The question is which pressure gives Pt3Sn (Cu3Au type) a Drude plasma energy of 2.379 eV, with a tolerance of 0.006 eV. PBEsol calculations in the unnamed code settle it. Only the settings 0, 2, 4 and 8 GPa are available for calculation, and no values in between can be run.

A first run at 0 GPa yields 2.362 eV. The first run used the setting at one end of the range, and its result was too low. Only settings on one side remain, so the next run used 4 GPa, which gave 2.420 eV. The last two runs, joined by a straight line, point to about 1.2 GPa. At 2 GPa, the nearest available setting, the result is 2.392 eV. Between the adjacent settings 0 GPa and 2 GPa the result crosses 2.379 eV, but neither lands within the tolerance, so no available setting fits. The nearest result is 2.392 eV, from 2 GPa. A straight line through both results meets the target at roughly 1.1 GPa.